**Finding a crystal with a target lattice parameter a among crystals of space group Im-3**

Using VASP 6.6.1 with PBE+U, we calculate the lattice parameter a of 11 crystals of space group Im-3 one by one until one comes to 7.553 Å, within 0.030 Å.

The known mean atomic mass of all candidates is listed in the following table.

```
candidate,mean atomic mass (u)
DyZn3Cr4O12,37.93
SrMn3Ni4O12,33.96
GdRe4P12,74.93
SrMn3Cr4O12,32.62
NaMn3Ru4O12,39.20
LiMn4Co3O12,29.77
ErMn4Cu3O12,38.48
EuAu4Sb12,141.23
NaMn3Cr4O12,29.39
CaCr4Fe3O12,30.38
CaCr4Cu3O12,31.53
```

Candidates are chosen using a trend seen in earlier results for crystals of space group Im-3. Those with a higher mean atomic mass mostly show a larger lattice parameter a. Starting with NaMn3Cr4O12, we obtain 7.431 Å. This is too low, so the next candidate has a higher mean atomic mass: SrMn3Cr4O12, with 32.62 u. It gives 7.503 Å. The result falls short of the target. We move to a higher mean atomic mass and take DyZn3Cr4O12 (37.93 u), which yields 7.427 Å. With DyZn3Cr4O12, the result moved away from the target despite its mean atomic mass. The mean atomic mass is therefore not all that counts, and we continue. To raise the value, the next candidate has a higher mean atomic mass. This is NaMn3Ru4O12 at 39.20 u, giving 7.558 Å. This crystal falls within the tolerance and is therefore the match. The search took four runs.